The pressure is sought at which ZrRu (CsCl type) has a volume per atom of 17.309 Å³, with a tolerance of 0.050 Å³. Calculations with MACE-MPA-0 in MACE decide the question. Only the settings 0, 3, 6 and 12 GPa can be computed.

At 12 GPa the calculation yields 16.653 Å³. It is known that pressure lowers the volume per atom. With the present value too low, the next run uses 3 GPa and gives 17.338 Å³.

The result lies within the tolerance, so the search ends here. Exact 17.309 Å³: about 3.38 GPa, by interpolation between runs.